The goal is a volume per atom of 27.68 Å³, within 0.30 Å³, for PbSe (rock salt). The setting to adjust is the share of Pb replaced by Cd, and each run uses PET-OMat-S in UPET. You may choose from 0, 25, 50, 75 and 100 %, and no other settings are possible.

The first run, at 100 %, gives 23.74 Å³. Since the starting setting was an extreme one and its result came out too low, the search can only move in one direction. Trying 50 % gives 27.04 Å³. Right direction, but not far enough yet. A run at 25 % gives 28.65 Å³. Since 27.68 Å³ lies between the results for the adjacent settings 25 % and 50 %, and neither is within the tolerance, no available setting fits. The best we can report is 50 %, giving 27.04 Å³. Linear interpolation between the two suggests about 40 %.